Calculations with the unnamed plane-wave code at the LDA level were used to find the biaxial strain in the (110) plane for which the strain normal to the plane of Ba2SrCaTi4O12 (I4/mmm) lies within 0.100 % of -0.685 %. I could run the calculations only at the following settings: -2, -1, +1 and +2 %.

The first run, at -1 %, gave 0.718 %. The last result was too high, and because a crystal that is stretched in a plane usually gets thinner across it, the following run used +2 %. It returned -1.372 %. A straight line through the last two runs reaches the target at about +1.0 %. The nearest available setting is +1 %, and it gave -0.717 %. With this value inside the tolerance, I ended the search, having made three runs.

All of the calculations discussed above are summarised in the following table in order of execution.

| strain (%) | normal strain (%) |
|---|---|
| -1 | 0.718 |
| 2 | -1.372 |
| 1 | -0.717 |